## Finding the biaxial strain in the (001) plane that gives NbCo3 (Cu3Au type) a chosen maximum zone-centre phonon frequency without LO shift

This search looks for the biaxial strain in the (001) plane that gives NbCo3 (Cu3Au type) a maximum zone-centre phonon frequency without LO shift of 270.44 cm⁻¹, to within 1.00 cm⁻¹. Each run is a PBE calculation in VASP. The possible settings are -3, -2, -1 and 0 %. Values between them were not calculated.

The search starts at 0 %. This gives 253.95 cm⁻¹. A result that is too low at an extreme setting leaves settings on one side only. The search therefore continued with −1 %. This run gave 261.66 cm⁻¹.

By a linear estimate, the target lies at about −2.1 %. The run is made at −2 %, the nearest possible setting. It yields 270.10 cm⁻¹. The value is within the tolerance of the target, so the search stopped.

The following table summarizes the runs. Their order is the order in which they were made.

```
strain (%)	max. phonon at Γ, no LO shift (cm⁻¹)
0	253.95
-1	261.66
-2	270.10
```